We want the biaxial strain in the (010) plane at which LaAuO2 (Pnnm) has a minimum direct gap of 2.52 eV, to within 0.01 eV, and we find it with optB88-vdW calculations in SIESTA 5.4.2. The possible settings are 0, +0.5, +1 and +1.5 %. Runs at other values are not an option.

The search opens at 0 %, with a result of 2.42 eV.

The opening run sat at one end of the range of settings, and its value was too low. With only one direction left to explore, we move to +1 %, which produces 2.49 eV.

The last two runs, joined by a straight line, reach the target at roughly +1.43 %. So the next run is at +1.5 %, the nearest setting available, giving 2.52 eV.

That is within the tolerance, so the search ends here after three runs.

For reference, here are all the runs, in the order they were carried out.

| strain (%) | minimum direct gap (eV) |
|---|---|
| 0 | 2.42 |
| 1 | 2.49 |
| 1.5 | 2.52 |